The aim was to find the biaxial strain in the (001) plane at which the density of LaAs (rock salt) reached 6.17 g/cm³, within 0.02 g/cm³. This was answered with r2SCAN calculations in VASP. Runs were possible only at the following settings: -3, -2, -1 and 0 %.

The run at 0 % came first and gave 5.97 g/cm³.

So far the value had been too low. It is known that stretching a crystal usually lowers its density. On that basis -2 % was chosen next, and it gave 6.17 g/cm³.

This was close enough to 6.17 g/cm³, and the search was closed after two runs.